Picking from crystals of the CsCl type by Young's modulus

The aim is a crystal with a Young's modulus of 106.4 GPa, within 6.0 GPa, chosen from 12 crystals of the CsCl type. Candidates are calculated one by one with optB88-vdW in VASP 6.6.1.

Earlier calculations give me the mean nearest-neighbour distance for each candidate, as follows.

```
candidate	mean nearest-neighbour distance (Å)
ScCd	3.0471
NbMo	2.7939
ScCu	2.8065
AlNi	2.5007
MgAg	2.8683
MgAu	2.8501
AlRh	2.5987
AlCo	2.4629
MnRh	2.6189
TaMo	2.7959
ScAl	2.9190
FeRh	2.5981
```

For crystals of the CsCl type, I know from earlier results that the Young's modulus mostly falls as the mean nearest-neighbour distance rises. Where I need a lower Young's modulus, I pick a candidate whose mean nearest-neighbour distance is larger.

To begin, I calculate MgAu and obtain a Young's modulus of 83.1 GPa.

Too low, then. I move to NbMo, whose mean nearest-neighbour distance is smaller at 2.7939 Å, and get 215.7 GPa.

Since the value lies above the target, I choose a crystal with a larger mean nearest-neighbour distance. This is ScCu (2.8065 Å), which gives 103.4 GPa.

That is within the tolerance, so this is the crystal I was looking for.